Target: a shear modulus of 225.82 GPa, within 7.00 GPa. Candidates: 14 crystals of space group Pmma. Method: PBEsol in the unnamed plane-wave code, one calculation per candidate. Earlier calculations already give the formation energy of each candidate:

| candidate | formation energy (eV/atom) |
|---|---|
| TaNbC2 | -0.5623 |
| IrW | -0.3152 |
| TaNbN2 | -1.2879 |
| VWB4 | -0.4579 |
| TaNbPd2 | -0.3310 |
| ZrTaV4 | -0.0198 |
| SiGe | 0.0117 |
| Li2ZnAl | -0.2172 |
| In3Ru2Pb | 0.0896 |
| VCrB4 | -0.5875 |
| SrCaGe2O6 | -2.3050 |
| CoW | 0.0144 |
| RuW | 0.0698 |
| ZrTaN2 | -1.5263 |

In earlier results for crystals of space group Pmma, a lower shear modulus mostly came with a higher formation energy, so the formation energy serves as a guide.

Candidate one is CoW, and it gives 109.29 GPa. The result is below the target. Moving to a lower formation energy, we try TaNbN2 (-1.2879 eV/atom), which gives 221.78 GPa. That is a match, which ends the search after two runs.